The aim is to identify, among 10 crystals that contain arsenic, one with an elastic constant C11 of 100 GPa within 9 GPa, and to this end the candidates are calculated one at a time with PBEsol in VASP 6.6.1.

The table below gives the volume per atom of the candidates, taken from earlier calculations.

\begin{tabular}{lrr}
\hline
candidate & structure & volume per atom (Å³) \\
\hline
Na4HgAs2 & R-3m & 27.91 \\
Ga5InAs6 & P31m & 23.51 \\
BaRu2As2 & I4/mmm & 20.71 \\
WAs & I4\_1md & 16.04 \\
GaIn5As3P3 & P3m1 & 25.89 \\
AlIn4As5 & R3m & 27.13 \\
Ca3AsBr3 & Pm-3m & 28.78 \\
TaSiAs & P4/nmm & 15.85 \\
CsZn4AsN2 & P4/mmm & 17.13 \\
GaInBiAs & P-4m2 & 29.84 \\
\hline
\end{tabular}

For crystals that contain arsenic, earlier results indicate that a larger volume per atom mostly comes with a lower elastic constant C11. This relation is used to direct the search. The first candidate is CsZn4AsN2, and its elastic constant C11 is calculated to be 138 GPa. Because the value exceeds the target, BaRu2As2 is tried next, since its volume per atom of 20.71 Å³ is larger. It returns 181 GPa. Contrary to what the rule of thumb suggests, the value for BaRu2As2 lies further from the target, and the volume per atom clearly does not account for everything. The search proceeds nonetheless. With the value too high, the next choice is AlIn4As5, which has a larger volume per atom of 27.13 Å³ and gives 100 GPa. This crystal thus meets the target of 100 GPa, which concludes the search.